This search addresses the biaxial strain in the (010) plane at which TiTaSiGe (Pmm2) attains a volume per atom of 15.26 Å³ (tolerance 0.03 Å³), using VASP at the PBEsol level. Only the settings -1.6, -0.8, 0, +0.8 and +1.6 % were accessible to the calculations.

At 0 %, a value of 15.50 Å³ is obtained. The value obtained so far was too high. Since stretching a crystal usually gives it more volume, the search was moved to -0.8 %, where 15.37 Å³ was obtained. The target is estimated at roughly -1.48 % by a straight line through the last two points. The calculation is performed at the nearest available setting, -1.6 %, giving 15.25 Å³. The tolerance is therefore satisfied, and the search was completed after three runs.

A complete list of the runs, in order of execution, is provided in the following table.

```
strain (%)  volume per atom (Å³)
0                          15.50
-0.8                       15.37
-1.6                       15.25
```